# Crystals of space group R-3m: selection by Young's modulus

This section searches 10 crystals of space group R-3m for a crystal with a Young's modulus of 61 GPa, allowing a deviation of 10 GPa. Calculations with LDA in the unnamed code are carried out for one candidate after another. From earlier calculations, the mean nearest-neighbour distance is known for every candidate. The values are shown below.

<table>
<tr><th>candidate</th><th>mean nearest-neighbour distance (Å)</th></tr>
<tr><td>MgCl2</td><td>2.4683</td></tr>
<tr><td>Y2ScGaN4</td><td>2.2561</td></tr>
<tr><td>YTaC2</td><td>2.2784</td></tr>
<tr><td>NaCoO2</td><td>1.9954</td></tr>
<tr><td>LiCoO2</td><td>1.9278</td></tr>
<tr><td>Ag2BrCl</td><td>2.7151</td></tr>
<tr><td>Y2ScAlN4</td><td>2.2381</td></tr>
<tr><td>Li2BrCl</td><td>2.5485</td></tr>
<tr><td>Y2ScInN4</td><td>2.3179</td></tr>
<tr><td>Tl4C3</td><td>2.2835</td></tr>
</table>

Earlier results for crystals of space group R-3m show that those with a larger mean nearest-neighbour distance mostly have a lower Young's modulus. This guides the choice of candidates.

1. The search begins with Y2ScAlN4, and the calculation gives 305 GPa.
2. The value exceeds the target. The next choice is Ag2BrCl, which has a larger mean nearest-neighbour distance of 2.7151 Å, and the calculation gives 30 GPa.
3. Since the result is below the target, a crystal with a smaller mean nearest-neighbour distance is chosen next. This is Li2BrCl, whose mean nearest-neighbour distance is 2.5485 Å, and its result is 59 GPa.

This is close enough to the target of 61 GPa, and the search among the crystals ends here.